# Selecting a crystal by density of states near the Fermi level from crystals of space group C222

Among 11 crystals of space group C222, we look for one whose density of states near the Fermi level equals 0.45 states/eV per atom, within 0.01 states/eV per atom, calculating one candidate after another with LAK in VASP 6.6.1. All calculations use structures relaxed beforehand with PBEsol. The table below lists the known mean atomic mass for every candidate.

| candidate | mean atomic mass (u) |
|---|---|
| Hf2CoNi3Si4 | 70.43 |
| Pd2SiGe | 78.39 |
| HfTa2Si6 | 78.77 |
| TiTa2Si6 | 64.25 |
| Hf2CoPt3Si4 | 111.35 |
| AgAuSn8 | 125.45 |
| Ta2WSi6 | 79.36 |
| InPd2Ge | 100.07 |
| AuPdSn8 | 125.31 |
| AuPdBi8 | 197.52 |
| AuPdSn4Sb4 | 126.53 |

Among crystals of space group C222, a higher mean atomic mass mostly goes with a higher density of states near the Fermi level, according to earlier results. The search uses this to choose among the candidates.

First, we calculate HfTa2Si6 and obtain 0.19 states/eV per atom.

Since the value is too low, the next choice is AuPdBi8, with a higher mean atomic mass of 197.52 u. The calculation returns 0.55 states/eV per atom.

Since the value is too high, the next choice is AuPdSn4Sb4, with a lower mean atomic mass of 126.53 u. The calculation returns 0.45 states/eV per atom.

This crystal is the one the search looks for, so the search ends here.